PET-OMat-S calculations in UPET are used to identify, among 9 crystals of four elements, a crystal whose transverse speed of sound equals 2.764 km/s within 0.040 km/s. One candidate is calculated at a time.

The table below lists the previously known mean atomic mass of each candidate.

| candidate | structure | mean atomic mass (u) |
|---|---|---|
| ZnCdW2Se8 | P2 | 98 |
| Al6Ni2CuPt | P3m1 | 54 |
| Zr2NiRuSi2 | R-3m | 66 |
| MnFeNiPd | Pmmm | 69 |
| AlGa6As4N3 | R3m | 56 |
| Mn4FeRh7Si4 | P-43m | 69 |
| Mg3CdTe2Se2 | Pmmm | 75 |
| Al4In2As3P3 | P3m1 | 55 |
| ZrTi2V2N5 | Cm | 36 |

In previous results for crystals of four elements, the mean atomic mass and the transverse speed of sound tend to move in opposite directions, so a higher mean atomic mass is taken to indicate a lower transverse speed of sound when candidates are selected. The search begins with MnFeNiPd, for which a transverse speed of sound of 2.537 km/s is calculated. The value falls short of the target, so a candidate with a lower mean atomic mass is chosen. For AlGa6As4N3 (56 u), 2.751 km/s is obtained. This result is within the tolerance, so this crystal was identified as the one sought.